Finding a crystal of the required band gap among crystals that contain antimony

Which of these 11 crystals that contain antimony comes to a band gap of 2.03 eV within 0.10 eV? Candidates are taken one at a time, with GLLB-SC calculations in GPAW 26.7.0. These runs used structures relaxed previously with PBEsol.

For guidance, the known mean atomic mass of each candidate:

```
candidate      structure  mean atomic mass (u)
AlGa3Sb4            P3m1                  90.4
Zn3Sb2S2Cl8         C2/m                  52.5
Al4SbAs2P            I-4                  51.3
Li3Sb              Fm-3m                  35.6
InAlSb2            I-42d                  96.3
SrSbBr              Fdd2                  96.4
NaSbO3               R-3                  38.5
BSb          zinc blende                  66.3
Ca4Sb2O           I4/mmm                  60.0
AlGa3Sb4           P-43m                  90.4
Sr3SbN             Pm-3m                  79.7
```

Previous results suggest that, for crystals that contain antimony, the band gap is mostly smaller where the mean atomic mass is higher. Candidates are picked with this in mind.

A first run on InAlSb2 returns a band gap of 1.30 eV. Too low. Moving to a lower mean atomic mass, we try AlGa3Sb4 (P3m1) (90.4 u), which gives 0.40 eV. With AlGa3Sb4 (P3m1) the value moved away from the target rather than towards it, which shows that mean atomic mass is not the whole story. The search continues. As the result is below the target, the next candidate should have a lower mean atomic mass. BSb, at 66.3 u, comes out at 1.11 eV. As the result is below the target, the next candidate should have a lower mean atomic mass. Zn3Sb2S2Cl8, at 52.5 u, comes out at 4.44 eV. A straight line through the last two results puts the target at a mean atomic mass of about 62.5 u. Of those left, Ca4Sb2O (60.0 u) is nearest, and it gives 2.09 eV. That is the one. Five runs in all.